### Search over biaxial strain in its plane for a chosen work function of ReWSe4 (single layer)

Using r2SCAN in GPAW, I searched for the biaxial strain in its plane at which ReWSe4 (single layer) has a work function of 5.006 eV, to within 0.009 eV. The available runs cover 0, +1.2, +2.4 and +3.6 % and nothing in between.

Starting at 0 %, I obtain 4.878 eV. My first run used a setting at one end of the available range, and the value came out too low. That left only the settings on one side. I ran +1.2 % next, and it gave 4.953 eV. A linear estimate gives about +2.0 %. The nearest available setting is +2.4 %, and there the value is 5.005 eV. This result meets the target within the tolerance, and three runs were enough.